Finding the biaxial strain in the (001) plane that gives Si11Sn (C222) its desired strain normal to the plane

The aim here is to find the biaxial strain in the (001) plane at which Si11Sn (C222) attains a strain normal to the plane of -1.2 %, to within 0.1 %. The answer comes from calculations with r2SCAN, run in VASP. Within this study, a crystal can be computed at -1.6, -0.8, +0.8 and +1.6 % only.

Starting at +0.8 % gives a value of -0.6 %.

It is well established that a crystal that is stretched in a plane usually gets thinner across it. As the current result was too high, the setting +1.6 % was the sensible next choice, and it returned -1.1 %.

This meets the target within the tolerance, and two runs were needed in all.